The question is at which thickness of a film with (110) faces the electron affinity of RbBr (rock salt) reaches 0.764 eV, within 0.020 eV. I answered it with PBEsol calculations in SIESTA. Calculations can only be done at 4.8, 9.7, 14.5 and 19.4 Å.

I started at 19.4 Å, which gives 1.180 eV. The opening run was at the limit of the settings and gave too high a value. All other settings are therefore on the same side, and 14.5 Å came next. It returned 1.146 eV. The direction was right, but the step was too small. Going further to 4.8 Å gives 0.772 eV. With this result inside the tolerance, the search is complete after three runs.